Calculations with r2SCAN+D3(BJ) in VASP 6.6.1 are run on 10 crystals that contain palladium in turn. The aim is a mean nearest-neighbour distance of 2.40 Å. The tolerance is 0.03 Å. The mean atomic mass of every candidate is already known and is listed below.

| candidate | structure | mean atomic mass (u) |
|---|---|---|
| TaNbPdS6 | Cm | 64 |
| PdTe2 | CdI2 type | 121 |
| PdPtTeS | R3m | 115 |
| Nb2PdS6 | C2/m | 54 |
| PdO2 | CdI2 type | 46 |
| PdBi2 | I4/mmm | 175 |
| Nb2PdSe3S3 | Cm | 69 |
| Ta2PdSe6 | C2/m | 105 |
| PdH12C12N2Cl4 | P-1 | 14 |
| PdPtTe2S2 | Pm | 103 |

For crystals that contain palladium, earlier results show a trend. Where the mean atomic mass is higher, the mean nearest-neighbour distance is mostly larger. The choice of candidates follows this trend.

The first calculation is for Ta2PdSe6. The mean nearest-neighbour distance is 2.53 Å.

Since the value is too high, the next crystal needs a lower mean atomic mass. PdPtTe2S2 has a mean atomic mass of 103 u. Its calculated value is 2.50 Å.

The target is lower than this result. The next choice is Nb2PdSe3S3, whose mean atomic mass is lower, at 69 u. It gives 2.44 Å.

Fitting a straight line to the last two results gives a mean atomic mass of about 46 u. Of the candidates left, PdO2 is closest, with 46 u. It yields 2.01 Å.

From the two latest results, a linear estimate puts the target at a mean atomic mass of 67 u. The next candidate is TaNbPdS6, whose mean atomic mass is 64 u. The calculation gives 2.40 Å.

This crystal meets the tolerance. The search among candidates is complete.